Searching among crystals that contain indium for a target maximum zone-centre phonon frequency without LO shift

Among 12 crystals that contain indium, we search for one with a maximum zone-centre phonon frequency without LO shift of 208.6 cm⁻¹ within 20.0 cm⁻¹, calculating each candidate separately with r2SCAN+rVV10 in VASP.

The mean atomic mass is already known for each candidate and is listed in the table below.

```
candidate   structure  mean atomic mass (u)
GaInTe2           R3m                   110
InBSbP            R3m                    70
GaIn3Sb4        P-43m                   113
InAs         wurtzite                    95
GaInS2          P-6m2                    62
Al2In2SbP3         Pm                    62
InAlSb2         P-4m2                    96
GaInTe2        P6_3mc                   110
ScInTeSe2         R3m                    89
GaInS2         P6_3mc                    62
ScInAsCl          R3m                    68
InBPN           P-6m2                    43
```

The next candidate was chosen using a trend from earlier results for crystals that contain indium: a higher mean atomic mass mostly goes with a lower maximum zone-centre phonon frequency without LO shift.

1. ScInAsCl is calculated first, with a result of 375.8 cm⁻¹.
2. Too high, so a crystal with a higher mean atomic mass is tried: ScInTeSe2, at 89 u, which gives 265.2 cm⁻¹.
3. From a straight line through the last two results, the target should lie at a mean atomic mass of about 100 u. InAlSb2, at 96 u, is the nearest of those left and gives 314.8 cm⁻¹.
4. Against the rule of thumb, InAlSb2 gives a result further from the target. The mean atomic mass alone therefore does not decide the outcome, and the search goes on. Since the value is too high, the next candidate is GaInTe2 (R3m), with a higher mean atomic mass of 110 u. Its result is 248.9 cm⁻¹.
5. Since the value is too high, the next candidate is GaIn3Sb4, with a higher mean atomic mass of 113 u. Its result is 194.2 cm⁻¹.

The search stopped here, since this crystal gives the required value within the tolerance.